At which biaxial strain in its plane does GaTe (single layer) attain a maximum zone-centre phonon frequency without LO shift of 283.70 cm⁻¹, within 0.50 cm⁻¹? The question was addressed by a series of PBEsol calculations in GPAW. Runs can be carried out at 0, +0.75, +1.5 and +3 % and at no other settings.

The first setting tested was 0 %, giving 288.52 cm⁻¹. The first run was made at the extreme end of the available settings, and its result was too high. Only settings on one side therefore remain, and +1.5 % was taken next. It gave 283.92 cm⁻¹. The required value of 283.70 cm⁻¹ is reproduced within the tolerance. No further settings were tried.